**Search over share of Cs replaced by Na for a target mean nearest-neighbour distance of CsRbO2 (Pmmn)**

Calculations with PBEsol in VASP are used to find the share of Cs replaced by Na at which the mean nearest-neighbour distance of CsRbO2 (Pmmn) comes to 2.175 Å, within 0.006 Å. Only the settings 0, 16.7, 66.7, 83.3 and 100 % are available for the runs.

A first run was made at 16.7 %, giving 2.148 Å. As the value is too low and the direction could not yet be judged, a second run was carried out at 0 %. A value of 2.178 Å was obtained.

The target is met at 0 %, with 2.178 Å. In total, two runs were made. Interpolation between the runs places the exact value of 2.175 Å at about 1.7 %.